For BP (zinc blende), the share of B replaced by Ga that gives a density of 3.831 g/cm³ within 0.030 g/cm³ is determined with PBE, using GPAW 26.7.0. Runs are possible only at the following settings: 0, 25, 50, 75 and 100 %.

The search is started at 50 %, where 3.662 g/cm³ is obtained. The value lies below the target. To establish the direction, a further run is made at 75 %, which gives 3.839 g/cm³. The target of 3.831 g/cm³ is thereby met within the tolerance. No further runs are needed. For exactly 3.831 g/cm³, interpolation between the runs indicates a setting of about 73.9 %.